For 13 crystals of four elements, the longitudinal speed of sound is computed one by one with PBEsol using VASP, until a value of 3.35 km/s within 0.10 km/s is found.

The candidates are listed below together with their known mean atomic mass.

```
candidate            mean atomic mass (u)
ScAlGa2S6 (R3)                       40.4
AlInAsP (Pmm2)                       61.9
Pb4TeSe2S (C2/m)                    143.3
Zn2Cd4Se3S3 (P3m1)                   76.1
Mg2ZnCdS4 (Cm)                       44.3
CaGaSnH (P3m1)                       57.4
AlBPN (R3m)                          20.7
Sr2TiSnO6 (Fm-3m)                    43.8
Hf4Ni4GeSn3 (P-43m)                 114.8
Sr2NbSnO6 (P4/mmm)                   48.3
Zn3BeSeS3 (P3m1)                     47.5
Ga3CuP2Te2 (P-4m2)                   73.7
Na2SbPN4 (I-4)                       31.8
```

Earlier results for crystals of four elements show that a higher mean atomic mass mostly goes with a lower longitudinal speed of sound. This is used to guide the choice of candidates. Starting with Zn3BeSeS3, the result is 5.50 km/s. As the value lies above the target, Zn2Cd4Se3S3 is selected, having a higher mean atomic mass of 76.1 u. It gives 4.06 km/s. The value exceeds the target. Next, Hf4Ni4GeSn3 is chosen for its higher mean atomic mass (114.8 u), and 4.91 km/s is obtained. The result for Hf4Ni4GeSn3 moved away from the target, contrary to the rule of thumb, so the mean atomic mass is evidently not the only factor. The search is continued. Since the result is too high, a higher mean atomic mass is required. The candidate Pb4TeSe2S (143.3 u) gives 3.31 km/s. This crystal is accordingly taken as the one that was looked for, and no further crystals are examined.